## Searching among crystals that contain arsenic for a prescribed band gap

There are 12 crystals that contain arsenic to choose from, and the aim is a band gap of 1.59 eV, within 0.10 eV. Each candidate's band gap is computed separately at the GLLB-SC level in GPAW. All structures had been relaxed beforehand at the PBEsol level. The table below gives the mean atomic mass of each candidate, which is known in advance.

<table>
<tr><th>candidate</th><th>structure</th><th>mean atomic mass (u)</th></tr>
<tr><td>K4ZnAs2</td><td>R-3m</td><td>53.09</td></tr>
<tr><td>Mg3AsP</td><td>P-3m1</td><td>35.76</td></tr>
<tr><td>Zn3As2S2Cl8</td><td>C2/m</td><td>46.25</td></tr>
<tr><td>Ga3AsP2</td><td>Imm2</td><td>57.67</td></tr>
<tr><td>AlGa6InAs2P6</td><td>P1</td><td>55.99</td></tr>
<tr><td>CaCdAsI</td><td>Pmm2</td><td>88.58</td></tr>
<tr><td>In2AsP</td><td>P3m1</td><td>83.88</td></tr>
<tr><td>CdAs2</td><td>I4_122</td><td>87.42</td></tr>
<tr><td>Ga2In2AsP3</td><td>Pmm2</td><td>67.12</td></tr>
<tr><td>Ga4As3P</td><td>Amm2</td><td>66.83</td></tr>
<tr><td>Al2InAsP2</td><td>P3m1</td><td>50.94</td></tr>
<tr><td>Ca2AsCl</td><td>P3m1</td><td>47.63</td></tr>
</table>

Among crystals that contain arsenic, a higher mean atomic mass has generally gone together with a smaller band gap in earlier results. The search makes use of this. The calculation for K4ZnAs2, the first candidate, yields 2.73 eV. To lower the result, a candidate with a higher mean atomic mass is needed, and Ga2In2AsP3 (67.12 u) is calculated next, giving 1.29 eV. A straight line through the last two results puts the target at a mean atomic mass of about 64.20 u. Of the remaining candidates, Ga4As3P comes nearest (66.83 u), and it gives 1.42 eV. Being too low, the result points towards a lower mean atomic mass. The choice falls on Ga3AsP2 (57.67 u), which gives 2.24 eV. After four runs, the search ends without a match. The rule that guided it, together with the values obtained, points to a mean atomic mass between 57.67 u and 66.83 u for a target of 1.59 eV, but no candidate left untried lies in that range. Of the crystals computed, Ga4As3P came closest, with 1.42 eV.